Using PBEsol in GPAW, we look for the biaxial strain in the (001) plane that brings the volume per atom of Ti2NiPd3Ge3 (Amm2) to 14.63 Å³, within 0.03 Å³. You may choose only among -1.5, 0, +1.5 and +3 %, since no other settings can be run.

At 0 %, the first run gives a value of 14.85 Å³. At this point the value is too high. It is known that stretching a crystal usually gives it more volume, so the search moves to −1.5 %. The result there is 14.63 Å³. Since this is close enough to 14.63 Å³, the search is complete.